Search for a target formation energy among crystals that contain molybdenum

The question is which of 10 crystals that contain molybdenum has a formation energy of −0.4496 eV/atom, within 0.0200 eV/atom. The formation energy is calculated for one candidate at a time with rev-vdW-DF2 in Quantum ESPRESSO.

The volume per atom of each candidate is known from earlier calculations and is listed below.

```
candidate   structure  volume per atom (Å³)
Ta2WMoSe8        Imm2                 21.36
MoSn2S6           R-3                 21.66
MoSnSe4          P2/m                 23.58
TaWMo2Te8        P3m1                 26.05
WMoTe4             Cm                 25.78
WMo3S8           Imm2                 17.92
W3MoTeSe7        P3m1                 21.20
W2Mo2Te7Se         Pm                 25.51
PtMoS4           P2/m                 18.58
TiMo3Se8        P-6m2                 20.79
```

Earlier results for crystals that contain molybdenum show that those with a larger volume per atom mostly have a higher formation energy. This guides the choice of candidates.

The first calculation concerns WMo3S8. Its formation energy comes out at −1.0216 eV/atom.

As the value is too low, a candidate with a larger volume per atom is selected, namely MoSnSe4, with 23.58 Å³. Its result is −0.3267 eV/atom.

The straight line defined by the two most recent results reaches the target at a volume per atom near 22.58 Å³. Accordingly, MoSn2S6 is calculated next, its volume per atom of 21.66 Å³ being the closest among those left. The result is −0.5376 eV/atom.

This concludes the search without a suitable crystal. The computed values, read together with the search rule, indicate that the wanted volume per atom lies between 21.66 Å³ and 23.58 Å³. The list of untried candidates contains none in that range. The nearest result was −0.5376 eV/atom, found for MoSn2S6.